We want the biaxial strain in the (001) plane at which CeO2 (fluorite) has a mean nearest-neighbour distance of 2.355 Å, within 0.001 Å. The calculations for this are done with PBEsol in CP2K. We can only run the calculations at the following settings: 0, +0.75, +1.5 and +2.25 %. Values in between are not available.

For a start, we try +1.5 %, which gives 2.362 Å. So far the value is too high. Here some physics helps: stretching a crystal usually moves its atoms apart. Following that, we try +0.75 % and get 2.354 Å. This result is within the tolerance, and we are done after two runs. Between the runs, the value should pass 2.355 Å at about +0.844 %, if we interpolate.